## Finding a target formation energy among crystals that contain niobium

The task here is to find, among 12 crystals that contain niobium, a crystal whose formation energy is −2.739 eV/atom within 0.100 eV/atom. Each candidate is calculated in turn with PBEsol in SIESTA 5.4.2. The table below lists the mean nearest-neighbour distance of each candidate, as known from earlier calculations.

<table>
<tr><th>candidate</th><th>mean nearest-neighbour distance (Å)</th></tr>
<tr><td>NbMn2 (P6_3/mmc)</td><td>2.482</td></tr>
<tr><td>TaNbP2 (Pmm2)</td><td>2.521</td></tr>
<tr><td>NbPt (CsCl type)</td><td>2.784</td></tr>
<tr><td>TiNbAl2 (Pmmm)</td><td>2.793</td></tr>
<tr><td>NbW4 (R-3m)</td><td>2.744</td></tr>
<tr><td>BaSrTiNbO6 (Pmmm)</td><td>2.155</td></tr>
<tr><td>Nb2O5 (P2/m)</td><td>1.928</td></tr>
<tr><td>LaYTaNbO8 (P2)</td><td>1.990</td></tr>
<tr><td>NaLiTaNbO6 (R3)</td><td>1.979</td></tr>
<tr><td>Nb4TlO5F (P4/mmm)</td><td>2.168</td></tr>
<tr><td>NbCu3Te2S2 (Cmm2)</td><td>2.394</td></tr>
<tr><td>TaNb2VN4 (P-6m2)</td><td>2.166</td></tr>
</table>

Among crystals that contain niobium, a larger mean nearest-neighbour distance mostly goes with a higher formation energy, as earlier results show. This tells us which candidates to try first.

The search opens with NbPt, which gives −0.291 eV/atom. We are above the target, so a crystal with a smaller mean nearest-neighbour distance comes next. For TaNb2VN4, with 2.166 Å, the value is −1.570 eV/atom. Since the value is too high, we choose Nb2O5, which has a smaller mean nearest-neighbour distance of 1.928 Å. The calculation yields −2.751 eV/atom. With this value inside the tolerance, the search is complete after three runs, and this crystal is the one sought.